Target: lattice parameter a of KH (rock salt) equal to 6.134 Å (tolerance 0.030 Å). Varied: share of K replaced by Cs. Method: PBEsol, VASP. Calculations are available only at 0, 25, 50, 75 and 100 %.

At 50 %, the first calculation yields 6.011 Å.

The value is below the target, and the direction of change is not yet known. A second run at 0 % gives 5.604 Å.

A linear estimate based on the last two runs gives 65 %. The closest available setting is 75 %. It yields 6.149 Å.

The result matches 6.134 Å within the tolerance. The search ends after three runs.